### Selection of a crystal with a given change in volume per atom from point defects in crystals that contain molybdenum

The task is to find, among 9 point defects in crystals that contain molybdenum, one whose change in volume per atom equals 1.04 % within 0.09 %. Each candidate is calculated in turn with SevenNet at the SevenNet-0+D3(BJ) level.

For each candidate, the distance to the site's neighbours from earlier calculations is given in the table below.

```
candidate   crystal structure                      defect  mean distance to neighbours (Å)
Mo4TeSe4S3                 Pm  As-doped, cell of 24 atoms                            2.544
WMoTe2SeS                  Cm  Ta-doped, cell of 24 atoms                            2.660
WMo3Se8                 P-6m2  Ta-doped, cell of 36 atoms                            2.568
WMoTeS3                  P3m1                    16.7% As                            2.563
W3MoS8                   Pmm2   P-doped, cell of 24 atoms                            2.437
W3MoSe3S5                P3m1  Sb-doped, cell of 36 atoms                            2.694
MoS2                 P6_3/mmc  Bi-doped, cell of 24 atoms                            2.744
W3MoSe6S2                P3m1                      25% Br                            2.608
WMoSeS3                  P3m1   I-doped, cell of 24 atoms                            2.756
```

The choice is guided by earlier results for point defects in crystals that contain molybdenum, in which the change in volume per atom is mostly larger where the distance to the site's neighbours is larger.

Starting with Bi-doped MoS2, the result is 2.46 %. The value exceeds the target. Next, Ta-doped WMo3Se8 is chosen for its smaller distance to the site's neighbours (2.568 Å), and 0.14 % is obtained. A straight line through the last two results puts the target at a distance to the site's neighbours of about 2.636 Å. Of the remaining candidates, Ta-doped WMoTe2SeS comes nearest (2.660 Å) and gives 0.30 %. As the value lies below the target, Sb-doped W3MoSe3S5 is selected, having a larger distance to the site's neighbours of 2.694 Å. It gives 0.74 %. On the basis of the results obtained and the rule by which the search was guided, the wanted crystal is expected to have a distance to the site's neighbours between 2.694 Å and 2.744 Å. No untried candidate falls within this range, and the search is therefore closed without a match. The closest result, 0.74 %, was obtained for Sb-doped W3MoSe3S5.